The aim is to find which of 12 crystals of three elements has an effective electron mass of 0.236 mₑ, within 0.020 mₑ. The effective electron mass is calculated for one candidate at a time, with LDA in Quantum ESPRESSO. Each crystal structure had first been relaxed using PBEsol. For each candidate, the minimum direct gap is available from earlier calculations. The table that follows gives these values.

| candidate | minimum direct gap (eV) |
|---|---|
| Al2AsP (R3m) | 2.1 |
| MgCdSe2 (P3m1) | 1.1 |
| Be2CdN2 (P-3m1) | 1.6 |
| Cs2SiF6 (Fm-3m) | 7.0 |
| KNaTe (P4/nmm) | 1.8 |
| GaBN2 (P3m1) | 3.4 |
| NaLaSe2 (R-3m) | 2.5 |
| SrMg2N2 (P4mm) | 1.4 |
| Hf2TiO6 (P-3m1) | 1.9 |
| LiAlC (P6_3/mmc) | 2.2 |
| HfSi2N4 (R3m) | 2.3 |
| LiInC (P6_3/mmc) | 0.4 |

Within crystals of three elements, earlier results show a trend. Those whose minimum direct gap is larger mostly have an effective electron mass that is larger. This trend guides which candidate is taken next.

The search starts with LiAlC, which gives 0.322 mₑ. The result is above the target. The next candidate, Hf2TiO6, has a smaller minimum direct gap of 1.9 eV and gives 1.789 mₑ. With Hf2TiO6, the search moved away from the target despite the rule of thumb. The minimum direct gap is only part of the picture. Since the result lies above the target, a crystal with a smaller minimum direct gap is taken next: LiInC, at 0.4 eV, which gives 0.063 mₑ. A straight line through the last two results puts the target at a minimum direct gap of about 0.6 eV. Of the crystals left, MgCdSe2 comes nearest (1.1 eV) and gives 0.110 mₑ. Since the result is too low, Be2CdN2 is chosen next for its larger minimum direct gap of 1.6 eV. It yields 0.238 mₑ. The result meets the target of 0.236 mₑ within the tolerance. This crystal is the one sought, and the search ends after five runs.